The aim was to identify, among 15 crystals that contain aluminium, a crystal whose shear modulus equals 34 GPa to within 4 GPa. Calculations at the PET-OMat-S level were run with UPET 0.3.1 for one candidate at a time.

The table below gives the formation energy of each candidate, as obtained in earlier calculations.

| candidate | structure | formation energy (eV/atom) |
|---|---|---|
| Al8Ge3C3 | C2/m | 0.14 |
| Sc2Al3InN6 | Cm | -1.12 |
| HfAl2W3C2 | P3m1 | -0.22 |
| Al3NiAgIr | P4mm | -0.55 |
| TiAl2GaSb2As2 | Pmm2 | -0.17 |
| Al5GaN6 | P31m | -1.31 |
| AlIn2As3 | P3m1 | -0.29 |
| Sc2AlInN4 | P2/m | -1.12 |
| AlGa3Sb2As2 | P1 | -0.22 |
| MnAl5Co2PtIr | Pm | -0.67 |
| AlGaIn2Sb4 | Fmm2 | -0.12 |
| ZrAl2Cu | P4/nmm | -0.31 |
| AlGa2As2P | Imm2 | -0.41 |
| Al2Ni3Cu2Rh | Fmm2 | -0.27 |
| AlGa5Sb6 | P31m | -0.14 |

The selection is guided by earlier results for crystals that contain aluminium, in which a higher formation energy mostly went with a lower shear modulus. The search was started with Al2Ni3Cu2Rh. Its shear modulus was found to be 59 GPa. A result above the target was obtained, so Al8Ge3C3 was selected, having a higher formation energy of 0.14 eV/atom. The calculation gave 31 GPa. The target of 34 GPa is thus met within the tolerance, and the search is concluded after two runs.